The target is a volume per atom of 23.858 Å³ (within 0.020 Å³) for AlGa2InAs4 (P-4m2). Calculations with PBEsol in the unnamed code locate the required strain along [100] under uniaxial stress. Runs are available at -3.6, -2.4, -1.2 and 0 % and at no intermediate values.

We start at 0 % and obtain 24.010 Å³. The value so far is too high. Since stretching a crystal usually gives it more volume, the next run uses -2.4 % and gives 23.708 Å³. From a straight line through the two latest results, the target lies near -1.2 %. We use -1.2 %, the closest setting, and obtain 23.864 Å³. The result agrees with the target of 23.858 Å³ within the tolerance, and the search is complete.